## Tuning the mean nearest-neighbour distance of Sr (fcc) by share of Sr replaced by Ca

At what share of Sr replaced by Ca is the mean nearest-neighbour distance of Sr (fcc) equal to 4.14 Å, within 0.04 Å? PBE calculations in GPAW give the answer. Runs are possible only at the following settings: 0, 12.5, 62.5, 75 and 100 %.

A run at 62.5 % yields 4.04 Å. This falls short of the target. To find the direction, a second run is made at 100 %. The result is 3.91 Å. A straight line through the two latest runs points to about 34 %. The run at 12.5 %, closest to it, gives 4.22 Å. Between 12.5 % and 62.5 % the result crosses 4.14 Å, yet neither setting lands within the tolerance. No setting in between is available. The nearest result is 4.22 Å, from 12.5 %. Interpolating linearly gives about 35 %.